You want to know what pressure brings the density of Mg2Sn (antifluorite) to 3.62 g/cm³, give or take 0.02 g/cm³. I find out with r2SCAN in VASP 6.6.1. The available runs cover 0, 1.5, 3, 4.5 and 6 GPa, with nothing in between.

My first run is at 4.5 GPa. It gives 3.92 g/cm³. So far the value comes out too high. I choose 3 GPa next because pressure raises the density, and it gives 3.82 g/cm³.

Drawing a straight line through the last two results, I expect the target near 0.0 GPa. I run the nearest available setting, 0 GPa, and get 3.61 g/cm³. That is within the tolerance, and the search stops here.

Here are all of those runs in one table, in the order I made them.

| pressure (GPa) | density (g/cm³) |
|---|---|
| 4.5 | 3.92 |
| 3 | 3.82 |
| 0 | 3.61 |